We have 9 crystals that contain neodymium, and we want the one whose density of states near the Fermi level comes to 1.7 states/eV per atom, give or take 0.1 states/eV per atom. Each candidate gets its own PBE calculation in FLEUR.

For every candidate we already know the mean atomic mass, listed below.

```
candidate         structure  mean atomic mass (u)
Sr2NdIn             Heusler                 108.6
NdAlSi               I4_1md                  66.4
LaNdBi2                R-3m                 175.3
NdGaO3     cubic perovskite                  52.4
NdFeO3     cubic perovskite                  49.6
Ba2NdIn             Heusler                 133.4
NdNiO3     cubic perovskite                  50.2
Ca2NdIn             Heusler                  84.8
NdS               rock salt                  88.2
```

Earlier results give a useful rule for crystals that contain neodymium: where the mean atomic mass is higher, the density of states near the Fermi level is mostly higher as well. We let this guide the choice.

The first candidate is NdS, which gives 7.2 states/eV per atom. The result exceeds the target, so a lower mean atomic mass is needed. NdFeO3 has 49.6 u and gives 1.6 states/eV per atom. So this crystal is the one we wanted, and we are done.